Which of the crystals that contain nitrogen has the wanted heat capacity at 300 K

We look for a crystal with a heat capacity at 300 K of 15.92 J/(K·mol of atoms), allowing 0.20 J/(K·mol of atoms), among 11 crystals that contain nitrogen. One candidate at a time is calculated with PET-OMAD-S in UPET. Previous calculations provide the mean nearest-neighbour distance of each candidate. They are listed in the table below.

```json
[
  {"candidate": "Al2GaN3 (P-3m1)", "mean nearest-neighbour distance (Å)": 2.04},
  {"candidate": "ScAlGa2N4 (Cmmm)", "mean nearest-neighbour distance (Å)": 2.08},
  {"candidate": "TaN (NiAs type)", "mean nearest-neighbour distance (Å)": 2.22},
  {"candidate": "Sr2HN (R-3m)", "mean nearest-neighbour distance (Å)": 2.62},
  {"candidate": "Al3As2N (Cmc2_1)", "mean nearest-neighbour distance (Å)": 2.10},
  {"candidate": "AlBPN (P3m1)", "mean nearest-neighbour distance (Å)": 1.77},
  {"candidate": "TiN (zinc blende)", "mean nearest-neighbour distance (Å)": 1.97},
  {"candidate": "VN (WC type)", "mean nearest-neighbour distance (Å)": 2.04},
  {"candidate": "ScAl3N4 (Pm-3m)", "mean nearest-neighbour distance (Å)": 2.09},
  {"candidate": "GaAlN2 (R-3m)", "mean nearest-neighbour distance (Å)": 2.05},
  {"candidate": "ScIn2N3 (P-3m1)", "mean nearest-neighbour distance (Å)": 2.28}
]
```

For crystals that contain nitrogen, previous results suggest a simple guide: where the mean nearest-neighbour distance is larger, the heat capacity at 300 K is mostly higher as well. The candidates are picked with this in mind.

The first candidate is Al3As2N, with a heat capacity at 300 K of 20.43 J/(K·mol of atoms). That is too high, so the next candidate has a smaller mean nearest-neighbour distance: AlBPN, with 1.77 Å. It gives 15.82 J/(K·mol of atoms). With this result the search is complete, and this is the crystal that was looked for.